Screening crystals of space group I-4 by minimum optical phonon frequency

The task: among 11 crystals of space group I-4, find one with a minimum optical phonon frequency of 163 cm⁻¹, within 4 cm⁻¹. Each candidate takes a PBE calculation in VASP, run one after another.

From earlier calculations we already know the mean nearest-neighbour distance for each candidate:

```
candidate,mean nearest-neighbour distance (Å)
Al4GaP5,2.3830
Ga2CdTe4,2.7011
ZnIn2Se4,2.5433
SiGeO4,1.6565
AlGa4P5,2.3815
MgZnCd2S4,2.4299
MgZnCd2Se4,2.5536
BeSO4,1.5066
LiPbBO4,1.6464
Al2CdS4,2.3157
MgZnCd2Te4,2.7479
```

In earlier results for crystals of space group I-4, the minimum optical phonon frequency mostly falls as the mean nearest-neighbour distance rises, so a larger mean nearest-neighbour distance points to a lower minimum optical phonon frequency. This guides our choice.

We start with AlGa4P5. Its minimum optical phonon frequency comes out as 112 cm⁻¹.

This lies below the target. A crystal with a smaller mean nearest-neighbour distance comes next, namely SiGeO4 (1.6565 Å), and the result is 145 cm⁻¹.

That is too low, so the next crystal should have a smaller mean nearest-neighbour distance: BeSO4, with 1.5066 Å. It gives 164 cm⁻¹.

This is the crystal we were looking for.